# Controlling the surface energy of AlN (zinc blende) with the thickness of a film with (110) faces

For AlN (zinc blende), we look for the thickness of a film with (110) faces that brings the surface energy to 2.188 J/m², allowing a tolerance of 0.002 J/m². Each run is a MACE-MPA-0 calculation in MACE. Calculations can be run only at the settings 4.7, 7.8, 10.9 and 14 Å.

We start with 14 Å and obtain 2.181 J/m².

Since the first run sat at an extreme setting and gave too low a value, only one direction is left to search. The next run used 10.9 Å. It gave 2.183 J/m².

That step helped, though not enough, so we continue to 7.8 Å. The result there is 2.187 J/m².

That lies close enough to the target of 2.188 J/m², and the search is complete after three runs.